Finding the biaxial strain in the (001) plane that gives Zr4CN3 (Cmmm) a chosen volume per atom

We want to know the biaxial strain in the (001) plane at which Zr4CN3 (Cmmm) has a volume per atom of 12.27 Å³, to within 0.02 Å³. The runs below were done with MACE-MPA-0 in MACE. Keep in mind that runs exist for -0.75, 0, +0.75 and +1.5 % only.

We start at 0 %, which gives 12.39 Å³. Given that the value is too high and that stretching a crystal usually gives it more volume, the appropriate next setting is -0.75 %. It yields 12.26 Å³.

This meets the target within the tolerance. In total the search took two runs. Interpolation between the runs places an exact 12.27 Å³ at about -0.692 %.